The task is to find the biaxial strain in its plane that brings the work function of MoTe2 (single layer) to 4.464 eV, within 0.009 eV. Each run uses AM05 in SIESTA 5.4.2. Runs are possible at 0, +0.8, +1.6 and +3.2 % only.

The first run, at 0 %, gives 4.393 eV.

The opening run takes the outermost setting and falls short of the target. No setting lies further out, so the next candidate is +1.6 %. It gives 4.480 eV.

Since the results at 0 % and +1.6 % bracket the target, the search continues at +0.8 %, between the two. This gives 4.436 eV.

The settings +0.8 % and +1.6 % are neighbours, and the target of 4.464 eV lies between their results, but neither result falls within the tolerance. The closest is +1.6 %, with 4.480 eV. A straight line between the two results reaches the target at about +1.31 %.

All runs appear below in the sequence in which they were carried out.

| strain (%) | work function (eV) |
|---|---|
| 0 | 4.393 |
| 1.6 | 4.480 |
| 0.8 | 4.436 |